Target: density of TiAl3O6 (R3) equal to 4.01 g/cm³, tolerance 0.01 g/cm³. Variable: biaxial strain in the (0001) plane. Method: PBEsol. Program: GPAW. Runs are available only at the following settings: 0, +0.75, +1.5 and +2.25 %.

The initial calculation at 0 % yields 4.08 g/cm³. As stretching a crystal usually lowers its density, a value that is too high indicates on which side to continue. The next run uses +0.75 % and yields 4.04 g/cm³. A straight line through the last two runs reaches the target at about +1.31 %. The nearest available setting is +1.5 %, which gives 4.01 g/cm³. This value lies within the tolerance around the target of 4.01 g/cm³, so the search stops here.